The objective was a lattice parameter c of 4.008 Å (tolerance 0.007 Å) for Al3As2P (Imm2), adjusted through the share of P replaced by Sb. Runs were done in UPET 0.3.1 with PET-MAD-S 1.6. Only the settings 0, 25, 50, 75 and 100 % were available for runs.

The search started at 0 %, which gave 3.970 Å. The initial setting was at one end of the range, and the result was too low. All remaining candidates lay on one side of it. The next run used 50 % and gave 4.055 Å. A straight line through the last two runs reached the target at about 22 %. The nearest available setting was 25 %, which gave 4.012 Å. The result met the target of 4.008 Å within the tolerance, so no further runs were made.

All runs from the steps above were collected in the table below, earliest first.

```
share replaced (%),c (Å)
0,3.970
50,4.055
25,4.012
```